Finding the strain along [1-100] under uniaxial stress that gives Sc2Ge2Te5 (P-3m1) a chosen effective hole mass

At what strain along [1-100] under uniaxial stress does the effective hole mass of Sc2Ge2Te5 (P-3m1) reach 0.62 mₑ, to within 0.01 mₑ? We answer this with calculations using rVV10 in VASP. The choice is restricted to 0, +1, +2 and +3 %, since these are the only settings at which a run can be made.

At 0 %, the starting point, the result is 0.82 mₑ. Starting at an end of the range gave a value that was too high. That leaves a single direction to search in, and the next choice is +1 %. It yields 0.75 mₑ. A linear estimate from the last two runs puts the target near +2.9 %. The nearest setting we can use is +3 %, and it gives 0.62 mₑ. That is close enough to the target of 0.62 mₑ, so we stop.